At which strain along [001] under uniaxial stress does the volume per atom of NdS (rock salt) reach 23.957 Å³, within 0.050 Å³? We answer this with calculations using PBE in the unnamed plane-wave code. We can only run the calculations at the following settings: -2.4, -1.2, 0, +1.2 and +2.4 %. Values in between are not available.

The first run, at 0 %, gives 24.176 Å³. So far the value is too high. Here some physics helps: stretching a crystal usually gives it more volume. Following that, we try −1.2 % and get 23.940 Å³. This falls within the tolerance, so the search is finished. An interpolation between the runs puts the exact value of 23.957 Å³ at about −1.11 %.